**Screening crystals that contain nitrogen by effective electron mass**

We searched 11 crystals that contain nitrogen for one with an effective electron mass of 0.310 mₑ, within 0.010 mₑ, computing the effective electron mass of each candidate in turn with revTPSS in VASP 6.6.1.

The table below lists the band gap of each candidate, as known from earlier calculations.

```
candidate,band gap (eV)
Y2AlIn3N6 (Cm),0.423
Sc3In2N5 (I4/mmm),0.385
Y3AlInN5 (R3m),0.982
ScAlN2 (P-4m2),2.018
CaZn2N2 (P-3m1),0.645
Y2ScAlN4 (P-42m),0.812
Al5InN6 (Cm),2.472
Si3N4 (Fd-3m),3.388
Mg4Si2GeSnN8 (P1),2.697
Mg4ZrSi2SnN8 (P1),2.494
YAlGaN3 (Imm2),1.448
```

Earlier results for crystals that contain nitrogen show that those with a larger band gap mostly have a larger effective electron mass, which guides the choice among these candidates.

For Sc3In2N5, the first candidate, the effective electron mass is 0.256 mₑ.

This is too low, so we turned to a crystal with a larger band gap: Y2ScAlN4, whose band gap is 0.812 eV, gives 0.316 mₑ.

The result falls within the tolerance, so this is the crystal the search was looking for.